PBEsol calculations in VASP are used to find the share of La replaced by Y at which La3TaO7 (Cmcm) has a density of 6.693 g/cm³, to within 0.040 g/cm³. The available settings are 0, 16.7, 66.7, 83.3 and 100 %, and no runs can be made at other values.

First run at 66.7 %: 6.856 g/cm³. The value is above the target, and the direction is not yet known. Second run at 0 % gives 7.304 g/cm³.

From a linear estimate, the target lies at about 91 %. Running the nearest setting, 83.3 %: 6.715 g/cm³. This meets the target within the tolerance, and no further runs are needed.